Our task is to find the pressure for which the band gap of YH2F (P4/mmm) comes to 2.509 eV, allowing a deviation of 0.020 eV. The calculations are done with PBE in Quantum ESPRESSO 7.5. Runs were not possible at arbitrary settings. We could use 0, 1.5, 3 and 6 GPa and no others.

The first run, at 0 GPa, gives 2.558 eV.

With the starting setting at one extreme and its result too high, the remaining options all lay in one direction. Following that direction, 1.5 GPa was run next and gave 2.482 eV.

Here the search stops without success. Settings 0 GPa and 1.5 GPa sit next to each other, and their results fall on either side of 2.509 eV, but neither is close enough. The nearer one is 1.5 GPa, which gave 2.482 eV. Drawing a straight line between the two results puts the target at roughly 1.0 GPa.